## Candidates among crystals that contain copper for a specified longitudinal speed of sound

This brief looks among 10 crystals that contain copper for one with a longitudinal speed of sound of 3.84 km/s, with a tolerance of 0.10 km/s. Runs use MACE-MPA-0 in MACE 0.3.16, one candidate at a time. Each candidate's mean atomic mass is known in advance. The table gives it.

| candidate | structure | mean atomic mass (u) |
|---|---|---|
| NaLiCu2O4 | P-1 | 27.6 |
| NbCu6Mo | P4/mmm | 71.3 |
| Fe2NiCuPt4 | Pmma | 126.8 |
| Cu4SiP10 | R3m | 39.5 |
| Ta3Co2Cu | P4/mmm | 120.7 |
| CuPbTe2 | P4/mmm | 131.5 |
| Cu2AgPt | P4mm | 107.5 |
| NiCu2Ag3Sn2 | Pmm2 | 93.4 |
| Cu3BiTe4 | I-42m | 113.8 |
| CuBiTe2 | Pnma | 131.9 |

I rely on a trend from earlier results for crystals that contain copper: those whose mean atomic mass is higher mostly have a longitudinal speed of sound that is lower.

Starting with Cu4SiP10, I obtain 5.63 km/s.

Too high. I pick Cu2AgPt, with a higher mean atomic mass of 107.5 u, and get 3.96 km/s.

Drawing a straight line through the last two points, I expect the target at a mean atomic mass of roughly 112.4 u. I pick Cu3BiTe4 (113.8 u) and get 2.80 km/s.

After three runs, I find no untried candidate with a mean atomic mass between 107.5 u and 113.8 u, which is the range where the results so far and the search rule place the wanted crystal. The closest result was that of Cu2AgPt, at 3.96 km/s.